Here we search for the biaxial strain in the (0001) plane that gives GaIn3Cd2O8 (R-3m) a minimum direct gap of 1.007 eV, to within 0.010 eV. The calculations are done with PBE, using SIESTA. The settings available to us are limited to -1.6, -0.8, 0, +0.8 and +1.6 %, so the search has to stay within these values.

Our first calculation is at 0 %, and the result is 0.953 eV. So far the value is too low. To learn which way to move, we need a second point, and we take it at -0.8 %. The result is 1.001 eV. That result lies within the tolerance, and we can stop here. The search took two runs.